Which pressure gives CuAgCl2 (R-3m) a minimum direct gap of 0.50 eV, within 0.02 eV? This is determined with PBE in FLEUR. All calculations used structures relaxed earlier with PBEsol. Calculations can be run at 0, 4, 8, 12 and 16 GPa only.

A first run at 0 GPa yields 0.23 eV. The result of the first run, made at an end of the range, is too low. Only settings on one side are left, and 4 GPa comes next, giving 0.37 eV. Taking the last two runs as a straight line, the target falls at about 7.7 GPa. The closest setting available, 8 GPa, yields 0.49 eV. That is close enough to the target, so the search stops here.